The aim of this part is to find the strain along [001] under uniaxial stress at which the mean nearest-neighbour distance of Ta2O5 (Cmmm) reaches 1.956 Å, to within 0.001 Å, using PBE calculations in VASP 6.6.1. Only the settings 0, +1.5, +3 and +4.5 % were available for the runs.

At 0 %, the first calculation gives 1.949 Å.

Physics gives a clear hint here: stretching a crystal usually moves its atoms apart. With the value too low, the next setting to try was +1.5 %, and it produced 1.956 Å. This is close enough to the target of 1.956 Å, so the search ended after two runs.